This example asks at which strain along [100] under uniaxial stress the density of Zr3HfN4 (C2/m) equals 9.020 g/cm³, to within 0.006 g/cm³. We answer it by calculations in VASP with PBEsol. Calculations are available only at the following settings: -1.5, -0.75, 0, +0.75 and +1.5 %.

Our starting point is -1.5 %, which gives 9.079 g/cm³. The value so far is too high. Since stretching a crystal usually lowers its density, the next setting should lie on the side this indicates, so we try -0.75 %. It gives 9.052 g/cm³.

From a straight line through the two most recent results, the target lies at about +0.14 %. So the next run is at 0 %, the nearest available setting. It gives 9.024 g/cm³. The result lies within the tolerance, so no further runs are needed.